# The lattice parameter a of ZrTa4C5 (R-3m) as a function of pressure

We ask at which pressure the lattice parameter a of ZrTa4C5 (R-3m) reaches 3.158 Å, within 0.002 Å. MACE-MPA-0 calculations in MACE answer this. Calculations are available only at 0, 5, 10 and 15 GPa.

Run one uses 15 GPa and gives 3.145 Å. The value so far is too low. Since pressure usually shortens the lattice parameters, the next run uses 10 GPa. It gives 3.158 Å. This is within the tolerance of the target, so the search stops.